Finding the strain along [0001] under uniaxial stress that gives B2SbP (R3m) a desired uniaxial stress

Suppose we need the uniaxial stress of B2SbP (R3m) to be 4.33 GPa, within 0.90 GPa. Calculations with PBEsol in VASP tell us which strain along [0001] under uniaxial stress achieves this. Calculations are available only at the following settings: -3, -1.5, +1.5 and +3 %.

Starting at +3 %, the result is 8.66 GPa. The value so far is too high. Since more stretching needs more tensile stress, the next setting to try is -1.5 %, which gives -4.76 GPa. Drawing a straight line through the two most recent results, the target lies at roughly +1.5 %. At the nearest setting, +1.5 %, the result is 4.48 GPa. That is close enough to the target of 4.33 GPa, and the search stops.